# Finding a crystal with a target band gap among crystals that contain magnesium

This search targets a band gap of 1.0 eV (within 0.1 eV) among 14 crystals that contain magnesium. I calculate candidates one by one with PBE in SIESTA. For each candidate, earlier calculations provide the formation energy, which I list below.

```
candidate,formation energy (eV/atom)
Mg2TiGeO6 (R3),-2.529
MgZnW2O8 (P2),-2.233
MgAg4Sn (F-43m),-0.044
MgAlSi (P4/nmm),-0.021
Ba3MgP2O (P4/mmm),-1.347
Mg3Zn3Hg2Se4S4 (P1),-0.832
Mg4CuS5 (I4/mmm),-1.182
Mg3Sb2 (P-3m1),-0.361
Mg2Cu3O5 (C2/m),-1.357
MgGe2O5 (P-1),-1.903
MgSnO2 (P3m1),-1.727
Li2MgZnAg4 (R-3m),-0.219
Li2MgIn (Heusler),-0.245
SrMgF4 (R-3m),-3.698
```

Earlier results for crystals that contain magnesium show that those with a higher formation energy mostly have a smaller band gap. I use this trend to guide the choice of the next candidate.

I begin with Mg2Cu3O5 and find a band gap of 0.0 eV. With the result below the target, I move to MgZnW2O8, whose formation energy of -2.233 eV/atom is lower. The calculation gives 3.0 eV. From a linear estimate based on the last two results, I expect the target near a formation energy of -1.649 eV/atom. The nearest remaining candidate is MgSnO2, at -1.727 eV/atom, which yields 0.9 eV. The value agrees with 1.0 eV within the tolerance, so this crystal is the answer to the search.